Let us find the biaxial strain in the (0001) plane at which BN (wurtzite) reaches a maximum zone-centre phonon frequency without LO shift of 1115.07 cm⁻¹, to within 2.00 cm⁻¹. We try settings one at a time, calculating each with the unnamed code at the LDA level. For this exercise, a calculation can be done at 0, +1, +2 and +3 %, but not in between or beyond these values.

The first run, at 0 %, gives 1135.34 cm⁻¹.

We began at one end of the range and got a value above the target. The search can only continue in one direction now. Trying +1 % gives 1122.59 cm⁻¹.

Drawing a straight line through the last two points, we expect the target near +1.6 %. We run the closest setting, +2 %, and get 1110.34 cm⁻¹.

Settings +1 % and +2 % sit next to each other and bracket the target of 1115.07 cm⁻¹, but both results fall outside the tolerance. So there is no setting to report, only the closest one, +2 %, which gives 1110.34 cm⁻¹. Interpolating linearly between the two gives an estimate of about +1.6 %.